In this section, 14 crystals of three elements were searched for one with a density of 5.51 g/cm³ to within 0.10 g/cm³. The runs were made one after another with PBE+D3 in VASP 6.6.1.

Already known for all candidates was the mean atomic mass, as shown in the following table.

| candidate | structure | mean atomic mass (u) |
|---|---|---|
| BiSbTe3 | R3m | 142.7 |
| AlBP2 | P3m1 | 24.9 |
| BiSbTe3 | P2/m | 142.7 |
| Sr2HgP2 | Ibam | 87.6 |
| Sb2TeSe2 | R3m | 105.8 |
| Mg3ZnSe4 | Cmmm | 56.8 |
| GaInAs2 | P-4m2 | 83.6 |
| In2PN | P-6m2 | 68.7 |
| Cd3Cl4F2 | I4/mmm | 57.4 |
| MgZn2O3 | P6_3mc | 33.8 |
| Mg4CdO5 | Immm | 29.0 |
| InB3As4 | P-43m | 55.9 |
| Sr2CdP2 | Ibam | 69.9 |
| Al3InAs4 | P-43m | 61.9 |

Among crystals of three elements, a higher mean atomic mass had mostly gone with a higher density in earlier results. The choice of candidates followed this trend. A first calculation, for BiSbTe3 (R3m), gave a density of 7.08 g/cm³. The value lay above the target. The next candidate therefore had a lower mean atomic mass: Sr2HgP2, with 87.6 u, which gave 5.36 g/cm³. Since the result was too low, the search moved to Sb2TeSe2, a crystal with a higher mean atomic mass of 105.8 u. Its value was 6.10 g/cm³. The search ended without a match. Taken together with the rule that had guided it, the results indicated that the desired crystal would have its mean atomic mass between 87.6 u and 105.8 u, yet none of the candidates still untried fell within that range. The nearest value obtained was that of Sr2HgP2, at 5.36 g/cm³.